## Adjusting shear strain between [0001] and [1-100] to reach a target minimum direct gap for Si3N4 (P31c)

The aim is to find the shear strain between [0001] and [1-100] at which the minimum direct gap of Si3N4 (P31c) reaches 4.570 eV, within 0.007 eV. This is determined with PBEsol calculations in VASP. Runs are available at 0, +1.8, +3.6 and +5.4 % and at no intermediate or further settings.

The first run, at +5.4 %, gives 4.455 eV. The first run used a setting at one end of the available range, and the result was too low. Only settings on one side are therefore left, and +1.8 % was run next. It gave 4.573 eV. This meets the target within the tolerance. The search stops here, with two runs made in total. By interpolation between the runs, the value 4.570 eV corresponds to about +1.89 %.